Searching over biaxial strain in the (001) plane for a target c-axis Drude plasma energy in CuPd (CsCl type)

For CuPd (CsCl type) I wanted the biaxial strain in the (001) plane at which the c-axis Drude plasma energy reaches 5.906 eV, within 0.020 eV. I searched for it with PBEsol calculations in GPAW. The settings are limited to -2.4, -1.2, +1.2 and +2.4 %, so any run has to use one of them.

I started at +1.2 %, which gave 5.947 eV. The result lies above the target, but one run says nothing about the direction, so I added a run at -1.2 %. That gave 5.905 eV. Since this lies within the tolerance, no further runs were needed. The search took two runs in total. Exactly 5.906 eV would be reached at about -1.14 %, by interpolation between the runs.